This section determines the pressure for which AlBN2 (P-6m2) attains a band gap of 3.605 eV, to within 0.050 eV, using G0W0@PBEsol calculations in VASP. Before these calculations, the structures were relaxed with a different method, PBE+D3(BJ). It should be kept in mind that the runs are restricted to the settings 0, 2, 4 and 8 GPa.

As a starting point, a run at 0 GPa yields 3.969 eV. The search began at one of the two extreme settings, and the value obtained there was too high. This leaves only the settings on a single side as options, and 4 GPa was run next. It gave 3.343 eV. By a linear estimate from the two most recent runs, the target lies at about 2.3 GPa. The calculation at the nearest available setting, 2 GPa, gives 3.595 eV. This result lies close enough to the target, so no further runs are needed.